The target is an effective hole mass of 2.54 mₑ ± 0.01 mₑ for ZrTi3O8 (Cmmm). The required biaxial strain in the (010) plane is found from vdW-DF runs in SIESTA. Geometries come from an earlier relaxation with PBE. Calculations are available only at -2.4, -1.6, -0.8 and 0 %.

The first run, at −0.8 %, gives 2.59 mₑ.

Too high, but the trend is not yet known. A second run at −2.4 % yields 2.75 mₑ.

From a straight line through the last two points, the target lies near −0.30 %. The run at 0 %, closest to it, yields 2.53 mₑ.

This satisfies the tolerance, and the search is complete after three runs.